Aim: a crystal among 10 crystals of space group R3m with a mean nearest-neighbour distance of 2.41 Å, within 0.02 Å. Method: SevenNet-l3i5+D3(BJ) in SevenNet, one candidate at a time. I use the known mean atomic mass of each candidate, given in this table:

```json
[
  {"candidate": "InSe", "mean atomic mass (u)": 96.9},
  {"candidate": "MgHg4O5", "mean atomic mass (u)": 90.7},
  {"candidate": "BaTi2PbO6", "mean atomic mass (u)": 53.6},
  {"candidate": "MgZn4O5", "mean atomic mass (u)": 36.6},
  {"candidate": "MgCd4O5", "mean atomic mass (u)": 55.4},
  {"candidate": "Zn3HgPbS5", "mean atomic mass (u)": 76.4},
  {"candidate": "MgZn3HgS5", "mean atomic mass (u)": 58.1},
  {"candidate": "Mg2PBr", "mean atomic mass (u)": 39.9},
  {"candidate": "BaSr2Nb2O8", "mean atomic mass (u)": 48.2},
  {"candidate": "SrTiO3", "mean atomic mass (u)": 36.7}
]
```

In earlier results for crystals of space group R3m, the ones with a higher mean atomic mass have mostly shown a larger mean nearest-neighbour distance. This guides which candidate I try next.

1. I start with BaSr2Nb2O8. Its mean nearest-neighbour distance comes out as 2.01 Å.
2. Too low. The next candidate has a higher mean atomic mass: Zn3HgPbS5 (76.4 u). The result is 2.41 Å.

The result is close enough to 2.41 Å, so this crystal is my answer.